Search over pressure for the density of LuYAl2O6 (P4/mmm)

This search looks for the pressure that gives LuYAl2O6 (P4/mmm) a density of 7.13 g/cm³, with a tolerance of 0.02 g/cm³. All runs use r2SCAN in VASP 6.6.1. Runs are available only at 0, 4, 8 and 16 GPa.

The search starts at 8 GPa, which gives 7.24 g/cm³. It is known that pressure raises the density. The value so far being too high, 0 GPa was chosen next and gave 7.01 g/cm³. A linear estimate from the last two results puts the target near 4.2 GPa. The closest setting is 4 GPa, which gives 7.13 g/cm³. This meets the target of 7.13 g/cm³ within the tolerance, and the search stops after three runs.